# Tuning the uniaxial stress of MgCuSe2 (R3m) by strain along [0001] under uniaxial stress

The target was a uniaxial stress of -0.969 GPa for MgCuSe2 (R3m), with a tolerance of 0.100 GPa, and the setting to find was the strain along [0001] under uniaxial stress. All runs used PBEsol in VASP. The set of settings open to calculation was -2, -1, +1 and +2 %, and nothing else.

I started at -1 %, which gave -0.516 GPa. The result so far was too high, and more stretching needs more tensile stress. That pointed to -2 % as the next setting, which gave -1.027 GPa. That was within the tolerance of the target, so the search stopped there. An interpolation between the calculated points gave about -1.89 % for exactly -0.969 GPa.